Among 13 crystals of space group P4mm that contain oxygen, one with a minimum direct gap of 2.1 eV, within 0.1 eV, is sought. Candidates are calculated one at a time with r2SCAN+rVV10 in the unnamed plane-wave code. Already available for each candidate is its mean atomic mass, as follows.

| candidate | mean atomic mass (u) |
|---|---|
| Sr2ZrPbO6 | 56.97 |
| CaTi2SnO6 | 35.05 |
| MgSnO2 | 43.75 |
| Ba2TiSnO6 | 53.72 |
| Sr2ZrSnO6 | 48.12 |
| LaBiI2O2 | 105.61 |
| GeSn3O4 | 61.59 |
| ZnCdSn2O4 | 59.90 |
| Cu2Bi2SeSO2 | 86.01 |
| Sr2ZrTiO6 | 41.03 |
| GeSnO2 | 55.83 |
| Ba3HfTi2O9 | 55.35 |
| ZnPbO2 | 76.14 |

Within crystals of space group P4mm that contain oxygen, mean atomic mass and minimum direct gap mostly move in opposite directions in earlier results, with a higher mean atomic mass giving a smaller minimum direct gap. This guides which candidate comes next. The first calculation, for ZnCdSn2O4, gives 1.3 eV. Too low, so the search moves to a lower mean atomic mass. Sr2ZrTiO6, at 41.03 u, gives 2.7 eV. A linear estimate puts the target near a mean atomic mass of 49.12 u, so Sr2ZrSnO6, the nearest remaining at 48.12 u, comes next. The result is 3.8 eV. The result for Sr2ZrSnO6 moved away from the target, against the rule of thumb, so mean atomic mass is not all that counts. The search goes on. Since the value is too high, Sr2ZrPbO6 follows, with its higher mean atomic mass of 56.97 u. The result is 1.9 eV. A straight line through the last two results puts the target at a mean atomic mass of about 56.04 u. Of those left, GeSnO2 comes nearest (55.83 u), and it gives 2.1 eV. This crystal meets the target within the tolerance, which ends the search.